**Finding a crystal with a specified volume per atom among crystals that contain iron**

Among 11 crystals that contain iron, one with a volume per atom of 14.32 Å³ (within 0.20 Å³) is sought. Candidates are calculated one after the other with SevenNet-0 in SevenNet. The following table lists the mean atomic mass of the candidates, which is known beforehand.

```
candidate    structure  mean atomic mass (u)
FeCoB               Cm                  41.9
TiFe3O6             R3                  31.1
Fe2Co3Ni5       P4/mmm                  58.2
FePd            P4/mmm                  81.1
Na2FeCoO4        P-3m1                  28.1
FeCoPd4             Cm                  90.1
MnFe2Ni9         P-3m1                  57.9
FeB2            P6/mmm                  25.8
Nb2CrFe         P4/mmm                  73.4
La3Fe4Os4B6       Fmm2                  86.2
Fe2PdPt           Pmmm                 103.3
```

The choice was guided by a trend seen in earlier results for crystals that contain iron: a higher mean atomic mass mostly comes with a larger volume per atom.

The search begins with TiFe3O6. Its volume per atom comes out as 10.73 Å³. To bring the result up, FePd was tried, having a higher mean atomic mass of 81.1 u. It gives 13.79 Å³. A linear estimate from the last two results places the target near a mean atomic mass of 89.8 u. The closest remaining candidate is FeCoPd4, at 90.1 u, which gives 14.16 Å³. With the target of 14.32 Å³ matched within tolerance, the search ends at this crystal after three runs.